Using PBE in CP2K 2026.2, the share of Ir replaced by Rh is varied until the mean nearest-neighbour distance of Ir (fcc) lies within 0.001 Å of 2.715 Å. Only the settings 0, 25, 50, 75 and 100 % were available for the runs.

With the setting at 75 %, the first result is 2.718 Å. The result lies above the target. To find out which way to move, the next run is made at 100 %, which gives 2.715 Å. This is within the tolerance, and the search ends after two runs.